Setting the formation energy of Ga2In6Te3Se5 (Pm) by variation of share of In replaced by Al

The question addressed was at what share of In replaced by Al the formation energy of Ga2In6Te3Se5 (Pm) would be -0.3998 eV/atom, with a tolerance of 0.0040 eV/atom. It was answered by a series of PBE+D3(BJ) calculations in GPAW. The calculations were restricted to 0, 16.7, 66.7, 83.3 and 100 %, and no other settings were available.

At 83.3 %, the initial calculation yielded -0.4663 eV/atom. The result fell short of the target. With only one run, the direction of change was not yet known, so a further run was made at 16.7 %, which gave -0.4007 eV/atom. This value satisfied the tolerance set for the target, and the search finished after two runs in total.